Tuning the lattice parameter c of Al2Cu2Ag2Au3 (P3m1) by pressure

At what pressure is the lattice parameter c of Al2Cu2Ag2Au3 (P3m1) equal to 8.3102 Å, within 0.0080 Å? We answer with PET-OMat-S runs in UPET 0.3.1. The available settings are limited to 0, 1.5, 3, 4.5 and 6 GPa.

A first run at 0 GPa yields 8.3358 Å. With the value too high and given that pressure usually shortens the lattice parameters, the search moves to 3 GPa. Result: 8.2555 Å. The last two runs, joined by a straight line, meet the target at about 1.0 GPa. At 1.5 GPa, the nearest setting, the result is 8.2938 Å. Result: no setting found. The neighbours 0 GPa and 1.5 GPa bracket 8.3102 Å, both outside the tolerance, and 1.5 GPa comes closer, at 8.2938 Å. Interpolating linearly, 8.3102 Å would be reached at about 0.9 GPa.